Which of 8 crystals that contain antimony has a Fermi velocity of 2.098 ×10⁵ m/s, within 0.300 ×10⁵ m/s? We calculate the Fermi velocity for one candidate at a time with optB88-vdW in SIESTA.

Each candidate's volume per atom, taken from earlier calculations:

| candidate | volume per atom (Å³) |
|---|---|
| TiNiSb (half-Heusler) | 17.708 |
| SnSb (I-4m2) | 30.267 |
| ScSb (rock salt) | 25.426 |
| NbSbF (R3m) | 19.681 |
| Mn2SbBr (P3m1) | 24.387 |
| NbSbCl (R3m) | 23.589 |
| NaSb (P4/mmm) | 26.554 |
| InSb (P4/mmm) | 29.287 |

Earlier results for crystals that contain antimony link the two properties: a larger volume per atom usually means a higher Fermi velocity. We use this to choose.

1. The first candidate is SnSb. Its Fermi velocity comes out as 9.698 ×10⁵ m/s.
2. Since the value is too high, the next candidate has a smaller volume per atom. That is NbSbCl, with 23.589 Å³. Its result is 4.037 ×10⁵ m/s.
3. The value is too high. Next comes NbSbF, whose volume per atom is smaller, at 19.681 Å³. It gives 4.813 ×10⁵ m/s.
4. With NbSbF, the value moved away from the target. So the volume per atom does not settle the result by itself. We keep searching. Since the value is too high, the next candidate has a smaller volume per atom. That is TiNiSb, with 17.708 Å³. Its result is 2.218 ×10⁵ m/s.

This crystal fits. No further candidate is needed.